Which of 9 crystals of two elements has an elastic constant C11 of 175.68 GPa, within 20.00 GPa? Candidates are calculated one at a time, using PET-OMAD-S in UPET.

Each candidate has a volume per atom from earlier calculations. These are listed below.

\begin{tabular}{lr}
\hline
candidate & volume per atom (Å³) \\
\hline
Hf2Rh (I4/mcm) & 18.8 \\
TaC (rock salt) & 10.9 \\
Ge3C5 (P-43m) & 10.1 \\
CaSi2 (CdI2 type) & 20.7 \\
LiO (P6\_3/mmc) & 8.0 \\
Ta2S5 (I4/mmm) & 33.3 \\
KPb3 (R-3m) & 32.1 \\
Ti2Sn (P6\_3/mmc) & 17.7 \\
WC (WC type) & 10.3 \\
\hline
\end{tabular}

For crystals of two elements, volume per atom and elastic constant C11 tend to move in opposite directions. Earlier results show a larger volume per atom mostly paired with a lower elastic constant C11. This steers the choice. Ge3C5 is calculated first. It gives 414.75 GPa. The value lies above the target. A candidate with a larger volume per atom is needed. CaSi2, at 20.7 Å³, gives 121.53 GPa. By a linear estimate, the target lies near a volume per atom of 18.7 Å³. The next candidate is Hf2Rh (18.8 Å³), the closest left. It gives 169.87 GPa. This is the crystal sought. The search ends after three runs.